## Screening aluminium-doped crystals by maximum gap near the Fermi level

Using r2SCAN in the unnamed code, I calculated the maximum gap near the Fermi level for one candidate at a time, to find which of 11 aluminium-doped crystals reaches 2.0 eV within 0.2 eV. Earlier calculations provide the distance to the site's neighbours for all of the candidates, which I list here.

| candidate | crystal structure | defect | mean distance to neighbours (Å) |
|---|---|---|---|
| ZnCdSeS | P3m1 | Al-doped, cell of 36 atoms | 2.3644 |
| Si3Ge | P2/m | Al-doped, cell of 32 atoms | 2.4357 |
| BeSnAsP | Cc | Al-doped, cell of 32 atoms | 2.3988 |
| Cd3Hg3Te4Se2 | Cm | Al-doped, cell of 24 atoms | 2.6627 |
| MnNiHO3 | Cmc2_1 | Al-doped, cell of 24 atoms | 1.8707 |
| Mg3ZnO4 | P2/m | Al-doped, cell of 32 atoms | 1.9594 |
| CdCN2 | R-3m | Al-doped, cell of 32 atoms | 2.0426 |
| Si3Ge4Sn | P-43m | Al-doped, cell of 32 atoms | 2.4401 |
| LaGaO3 | R-3c | Al-doped, cell of 40 atoms | 1.9168 |
| YScSi2O7 | C2 | Al-doped, cell of 33 atoms | 1.7462 |
| Ta2NiO6 | P4_2/mnm | Al-doped, cell of 36 atoms | 1.9570 |

Among aluminium-doped crystals, a larger distance to the site's neighbours has mostly gone together with a smaller maximum gap near the Fermi level in earlier results, and this guided the search.

The first calculation, for Al-doped LaGaO3, gave 4.7 eV. The result being too high, the next candidate was Al-doped Si3Ge, which has a larger distance to the site's neighbours (2.4357 Å). It gave 0.5 eV. To bring the value up, the next crystal needed a smaller distance to the site's neighbours. I took Al-doped CdCN2, with 2.0426 Å, and the result was 2.1 eV. This crystal is therefore the one sought, found after three runs.